# Finding a crystal with a set density of states near the Fermi level among crystals of space group I4/mcm

The task was to find, among 8 crystals of space group I4/mcm, one whose density of states near the Fermi level was 2.6 states/eV per atom within 0.1 states/eV per atom. Candidates were calculated one at a time with vdW-DF-cx in SIESTA. Earlier calculations had given the volume per atom for every candidate, as listed below.

| candidate | volume per atom (Å³) |
|---|---|
| Hf2Ni | 17.4 |
| KN3 | 27.5 |
| GaAgTe2 | 25.2 |
| KC3 | 28.7 |
| KP3 | 45.8 |
| LiGaTe2 | 26.1 |
| Zr2Ni | 17.8 |
| CsAgF3 | 17.4 |

For crystals of space group I4/mcm, a larger volume per atom had mostly come with a higher density of states near the Fermi level in earlier results, so the search followed that trend.

First, KN3 was calculated and gave 2.0 states/eV per atom.

The result was below the target, so KC3 came next, at a larger volume per atom of 28.7 Å³. It gave 2.6 states/eV per atom.

That matched the target of 2.6 states/eV per atom, so the search stopped after two runs.